### A crystal with a chosen formation energy from among crystals of space group C2

Among 10 crystals of space group C2, we look for one whose formation energy comes to -0.5887 eV/atom within 0.0400 eV/atom, calculating the formation energy with PBEsol in CP2K for one candidate after another. The table below gives the volume per atom of every candidate, taken from earlier calculations.

| candidate | volume per atom (Å³) |
|---|---|
| ZnAu2SiSe2S2 | 21.8 |
| Ta3NbP4 | 15.6 |
| Al2In4B2Sb3As5 | 25.4 |
| ZnCu2SiSe2S2 | 19.4 |
| Cu4AuSn | 14.3 |
| ZnAg2SiSe2S2 | 22.0 |
| V2Si3Ge | 13.0 |
| Al2Au2SeS3 | 21.0 |
| LaY3Ta2Nb2O16 | 12.5 |
| AlGa2In3Sb6 | 32.5 |

Among crystals of space group C2, a larger volume per atom has mostly gone together with a higher formation energy in earlier results. The search makes use of this tendency. The search starts with Al2In4B2Sb3As5, and the result is 0.0477 eV/atom. This is too high, so a crystal with a smaller volume per atom comes next: Al2Au2SeS3, whose volume per atom is 21.0 Å³. It gives -0.5837 eV/atom. The value lies within the tolerance, so this is the crystal the search was meant to find.